### The volume per atom of Ga5Sb4As (R3m) as a function of biaxial strain in the (10-10) plane

At what biaxial strain in the (10-10) plane is the volume per atom of Ga5Sb4As (R3m) equal to 26.974 Å³, within 0.060 Å³? We settle this with PBEsol calculations in VASP. In this set of calculations, runs are possible at -1, 0, +1 and +2 % and nowhere in between.

We start at 0 % and get 27.376 Å³. So far the result is too high. We know that stretching a crystal usually gives it more volume. That points us to -1 %, and this run gives 27.015 Å³. With 27.015 Å³ at -1 %, we have reached the target of 26.974 Å³ after two runs.